Finding the strain along the line at right angles to a shortest lattice vector under uniaxial stress that gives CoMoSe2S2 (single layer) a prescribed mean nearest-neighbour distance

Calculations with PBE in VASP 6.6.1 are used to determine the strain along the line at right angles to a shortest lattice vector under uniaxial stress at which the mean nearest-neighbour distance of CoMoSe2S2 (single layer) equals 2.3460 Å, within 0.0004 Å. The settings at which a calculation may be performed are restricted to -3, -1.5, 0, +1.5 and +3 %.

The search is begun at +3 %, where 2.3562 Å is found. It is known that stretching a crystal usually moves its atoms apart. With the current value too high, the setting is therefore moved to +1.5 %, and 2.3518 Å is obtained.

If the last two points are joined by a straight line, the target is met at roughly -0.5 %. At 0 %, the nearest setting that can be used, the result is 2.3482 Å. A straight line through the last two runs reaches the target at about -0.9 %. The nearest available setting is -1.5 %, which gives 2.3460 Å. Since this lies within the tolerance, no further run is needed.